Question: which of the 13 crystals that contain antimony has a band gap of 1.33 eV, within 0.06 eV? The band gap is calculated with r2SCAN in VASP 6.6.1, one candidate at a time.

The table gives the known mean atomic mass of each candidate.

```
candidate           mean atomic mass (u)
Li3SbO4 (P-43n)                    25.82
Ru4SbP (P4mm)                      92.84
K2AgSbBr6 (Fm-3m)                  78.72
Mg3Si2GeSb6 (P31m)                 77.69
Al6SbAs4P (Cm)                     51.19
Al2Ga2Sb3P (Cmm2)                  73.71
Ga5SbP2N2 (R3m)                    56.03
AlGa2InSb3P (P1)                   84.69
CsHgSb (P6_3/mmc)                 151.75
Pb2SbI (P3m1)                     165.76
Ge2BiSb3Se8 (C222)                 96.52
Al3Sb2As (Imm2)                    66.56
Al6GaSbAs6 (Cm)                    57.35
```

Earlier results for crystals that contain antimony show that those with a higher mean atomic mass mostly have a smaller band gap. This guides the choice among the candidates.

For Al6GaSbAs6, the first candidate, the band gap is 1.42 eV. Too high. Next candidate, higher in mean atomic mass: Al3Sb2As (66.56 u), with 1.33 eV. The target is 1.33 eV, and this crystal meets it. Total: two runs.